How the pressure controls the lattice parameter c of Al4SbPS3 (P-6m2)

We want to know the pressure for which the lattice parameter c of Al4SbPS3 (P-6m2) comes to 3.68 Å within 0.01 Å. Calculations with PBE, carried out in ABINIT, will tell us. You are limited to the settings 0, 2, 4 and 8 GPa, and no runs can be made at values in between.

A first run at 0 GPa gives a value of 3.73 Å. Our current result is too high, and we know that pressure usually shortens the lattice parameters. This tells us which side of the range to search, and the next run, with 4 GPa, gives 3.63 Å. If we draw a straight line through the two most recent results, it meets the target near 2.0 GPa. We therefore run at 2 GPa, the closest setting we can use, and get 3.68 Å. This lies within the tolerance of the target, so the search ends here.